Finding the strain along [0001] under uniaxial stress that gives BaTiO3 (R3m) a chosen band gap

Using vdW-DF-cx in SIESTA, we search for the strain along [0001] under uniaxial stress at which the band gap of BaTiO3 (R3m) comes to 2.21 eV, allowing a deviation of 0.01 eV. The setting must come from the list -1.5, -1, -0.5 and 0 %, as these are the only values at which a run is possible.

At -1.5 %, the starting point, the calculation yields 2.13 eV. An extreme setting starts the search, and its result falls short of the target. This leaves candidates on one side only. Among them, -1 % comes next and gives 2.17 eV. From a linear estimate through the last two points, the target lies at about -0.50 %. At -0.5 %, the closest available setting, the calculation gives 2.21 eV. This meets the target 2.21 eV within the tolerance and ends the search after three runs.